Question: which of 13 crystals of four elements has an effective hole mass of 3.66 mₑ, within 0.08 mₑ? Method: r2SCAN+D3(BJ) in VASP, one candidate per run. PBE was used for the preceding structure relaxation.

Below is the band gap for every candidate. These values were calculated earlier.

\begin{tabular}{lr}
\hline
candidate & band gap (eV) \\
\hline
ZnAl6SnN8 (Pm) & 2.718 \\
Ga3SbAsP (Cm) & 0.506 \\
K2CuBiCl6 (Fm-3m) & 1.166 \\
MgCdSn2O6 (R3) & 2.178 \\
MgZnCdS3 (P3m1) & 2.101 \\
SiGe2SnO8 (P1) & 3.532 \\
Ag3Bi2SbS6 (P-3m1) & 0.447 \\
Al3InSb2P2 (Pm) & 0.383 \\
LaLuAl2O6 (I-42m) & 4.362 \\
K2CuBiI6 (Fm-3m) & 0.525 \\
CuAg3Br2Cl2 (R-3m) & 0.430 \\
Cs2TlBiBr6 (Fm-3m) & 2.077 \\
SiGeSn2O8 (P2/m) & 1.849 \\
\hline
\end{tabular}

Among crystals of four elements, those with a larger band gap mostly have a larger effective hole mass. The search uses this as a guide.

First candidate: K2CuBiCl6, with an effective hole mass of 0.51 mₑ.

The value falls short. Moving to a larger band gap, the next candidate is SiGe2SnO8 (3.532 eV). It gives 3.71 mₑ.

The search ends with this crystal, after two runs. Its result is within the tolerance.